**Finding the strain along [0001] under uniaxial stress that gives CdS (wurtzite) a target mean nearest-neighbour distance**

For CdS (wurtzite), the mean nearest-neighbour distance should come to 2.5424 Å, within 0.0007 Å. Calculations with PBE+D3 in VASP determine the strain along [0001] under uniaxial stress needed. Calculations are available only at the following settings: -2.4, -1.2, 0, +1.2 and +2.4 %.

At 0 %, the result is 2.5374 Å. The value so far is too low. Since stretching a crystal usually moves its atoms apart, the next run moves to +2.4 %, which gives 2.5440 Å. With the target between the values at 0 % and +2.4 %, the setting +1.2 % is tried. It yields 2.5406 Å. No available setting reaches the tolerance. The results for +1.2 % and +2.4 %, which are neighbours, lie on either side of the target of 2.5424 Å. Choosing the closer one gives +2.4 % with 2.5440 Å. On a straight line between them the target lies at about +1.8 %.